## Finding the biaxial strain in the (100) plane that gives GaFe2N3 (Imm2) a wanted mean nearest-neighbour distance

Using SevenNet-0 in SevenNet, we look for the biaxial strain in the (100) plane at which the mean nearest-neighbour distance of GaFe2N3 (Imm2) comes to 1.870 Å, with a tolerance of 0.001 Å. For this question, the available settings are -1.2, 0, +1.2 and +2.4 %, and we cannot compute any values in between.

We start at +2.4 % and obtain 1.872 Å. So far the result is too high. We know that stretching a crystal usually moves its atoms apart. This points to +1.2 %, which yields 1.870 Å. This meets the target of 1.870 Å within the tolerance, and the search finishes after two runs.